Selection from crystals that contain silicon by elastic constant C12

We search 15 crystals that contain silicon for one with an elastic constant C12 of 49.3 GPa to within 5.0 GPa, computing each candidate in turn with PET-OMat-S in UPET 0.3.1. Previous calculations provide the following values of volume per atom for the candidates:

| candidate | structure | volume per atom (Å³) |
|---|---|---|
| CaSi2 | P4_332 | 21.640 |
| Si3GePbC5 | R3m | 12.289 |
| Si5Sn | P31m | 22.627 |
| CoNi2PtSi8 | P4mm | 13.872 |
| Si2GeSnC2 | P3m1 | 15.772 |
| MgSiAs2 | I-42d | 24.113 |
| Ti3W3SiGe2 | P-62m | 15.589 |
| TiPdSi4 | R-3m | 16.174 |
| NiSi | CsCl type | 11.246 |
| Si2Sn | P3m1 | 25.241 |
| Co4NiSi10 | R-3m | 12.857 |
| LiFe3Co3Si4 | R3m | 11.561 |
| ZnFe6Si | R-3m | 11.253 |
| Ta2NbVSi2 | P3m1 | 16.877 |
| NiRu3Si4 | R3 | 12.740 |

Guided by earlier results for crystals that contain silicon, in which the elastic constant C12 is mostly lower where the volume per atom is larger, the search proceeds accordingly.

The first candidate is Si3GePbC5, with an elastic constant C12 of 70.2 GPa. Too high: the next candidate needs a larger volume per atom. CoNi2PtSi8, at 13.872 Å³, yields 94.2 GPa. The rule of thumb fails for CoNi2PtSi8, whose result moved away from the target. The volume per atom alone does not decide the outcome. Since the value lies above the target, we choose Ta2NbVSi2, a crystal with a larger volume per atom (16.877 Å³). It returns 115.0 GPa. The result for Ta2NbVSi2 moved away from the target, against the rule of thumb, so volume per atom does not account for everything. To lower the result, the search moves to a larger volume per atom with MgSiAs2 (24.113 Å³), which gives 41.7 GPa. Drawing a straight line through the last two results suggests a volume per atom near 23.363 Å³. The nearest remaining candidate is Si5Sn (22.627 Å³), giving 46.2 GPa. This is the crystal sought, and the search ends after five runs.